Among 13 crystals that contain nitrogen, one is sought whose density of states near the Fermi level equals 0.329 states/eV per atom to within 0.010 states/eV per atom. Candidates are calculated in turn with rev-vdW-DF2, using Quantum ESPRESSO. All structures used here were first relaxed with PBEsol. Known in advance for all candidates is the mean atomic mass, as listed here:

```
candidate  structure  mean atomic mass (u)
Zr2TiNbN4       Pmmm                  47.4
Zr2CN           R-3m                  52.1
Ti4VN5          Immm                  31.2
AlGaAsN         P3m1                  46.4
InFePN          Pmm2                  53.9
Hf2TiNbN4       Pmmm                  69.2
HfN        NiAs type                  96.2
ZrN        rock salt                  52.6
MgN2          I4/mmm                  17.4
Ti4WN5          Immm                  44.5
AlGaSbN         P3m1                  58.1
TiNbMo2N4       Pmmm                  48.6
TaNbN2         P-6m2                  75.5
```

Earlier results for crystals that contain nitrogen show that those with a higher mean atomic mass mostly have a lower density of states near the Fermi level. This guides the choice of candidates.

Starting with Zr2TiNbN4, one obtains a density of states near the Fermi level of 0.397 states/eV per atom. The value lies above the target. The search therefore turns to AlGaSbN, whose mean atomic mass of 58.1 u is higher, and obtains 0.271 states/eV per atom. According to a linear estimate, a mean atomic mass of approximately 53.2 u should meet the target. The nearest of the remaining crystals is ZrN, whose mean atomic mass is 52.6 u, and the calculation gives 0.328 states/eV per atom. Its value lies within the tolerance, and this crystal is accordingly the one that was sought. The search required three runs.